### Locating a crystal with a given bulk modulus among crystals of space group P2_1/m

Which of 9 crystals of space group P2_1/m has a bulk modulus of 148.28 GPa, within 2.00 GPa? This is found by calculations with SevenNet-0 in SevenNet 0.13.0, one candidate at a time.

Earlier calculations give the following values of mean nearest-neighbour distance for the candidates.

\begin{tabular}{lr}
\hline
candidate & mean nearest-neighbour distance (Å) \\
\hline
NiPd2IrGe2 & 2.41 \\
TaWMo2N2 & 2.16 \\
Al2NiPd & 2.47 \\
Pt2SiGe & 2.45 \\
Ni2SiGe & 2.33 \\
HfTiCu3 & 2.61 \\
NbVC & 2.08 \\
PtIrSi2 & 2.43 \\
Pd2SiGe & 2.49 \\
\hline
\end{tabular}

For crystals of space group P2_1/m, earlier results indicate that a larger mean nearest-neighbour distance mostly goes with a lower bulk modulus. The candidates are chosen with this in mind. The search begins with NiPd2IrGe2. It gives 143.43 GPa. Too low a value is found. Next comes Ni2SiGe, whose mean nearest-neighbour distance is smaller, at 2.33 Å. The result is 146.61 GPa. The target of 148.28 GPa is met by this crystal. The search stops here.